Pressure and the lattice parameter c of LaYAl2O6 (P4/mmm)

We look for the pressure that brings the lattice parameter c of LaYAl2O6 (P4/mmm) to 7.5063 Å (tolerance 0.0050 Å), calculating with MACE-MPA-0 in MACE. Only the settings 0, 2.5, 5 and 7.5 GPa are available for runs.

At 5 GPa, the calculation gives 7.4772 Å. Pressure usually shortens the lattice parameters. With the value so far too low, the search continues at 2.5 GPa, which yields 7.5074 Å. This matches the target of 7.5063 Å within tolerance. The search stops after two runs.